Picking one of the crystals that contain indium by its volume per atom

The aim is to find, among 11 crystals that contain indium, one with a volume per atom of 18.1 Å³, to within 0.6 Å³. Candidates are calculated one after another with PET-OMat-S, using UPET. Below, the candidates are listed with their known mean atomic masses.

```json
[
  {"candidate": "In4SiGe3O14 (R-3m)", "mean atomic mass (u)": 42.24},
  {"candidate": "In2Ag2Au3Bi3 (C2/m)", "mean atomic mass (u)": 166.32},
  {"candidate": "In4Ni (I4/mmm)", "mean atomic mass (u)": 103.59},
  {"candidate": "TiIn (CsCl type)", "mean atomic mass (u)": 81.34},
  {"candidate": "AlGa2In2P5 (I-4m2)", "mean atomic mass (u)": 55.09},
  {"candidate": "In4AsP3 (P-43m)", "mean atomic mass (u)": 78.39},
  {"candidate": "ScInN2 (Pm)", "mean atomic mass (u)": 46.95},
  {"candidate": "AlIn3As4 (Cc)", "mean atomic mass (u)": 83.89},
  {"candidate": "GaInP2 (Cm)", "mean atomic mass (u)": 61.62},
  {"candidate": "Al2GaIn5As8 (Pm)", "mean atomic mass (u)": 81.07},
  {"candidate": "Al3InB2P6 (Cm)", "mean atomic mass (u)": 33.60}
]
```

The choice is guided by a trend seen earlier for crystals that contain indium. Those with a higher mean atomic mass mostly show a larger volume per atom. For In4Ni, the first candidate, the result is 22.9 Å³. Above the target. Next is In4AsP3, with a mean atomic mass of 78.39 u, which is lower. The calculation gives 27.2 Å³. In4AsP3 does not follow the rule of thumb: its result is further from the target. Other factors besides mean atomic mass play a part, so we go on. Since the value lies above the target, we take Al3InB2P6, whose mean atomic mass is lower at 33.60 u. Its result is 18.2 Å³. So this crystal meets the target 18.1 Å³, and no further candidates need to be checked.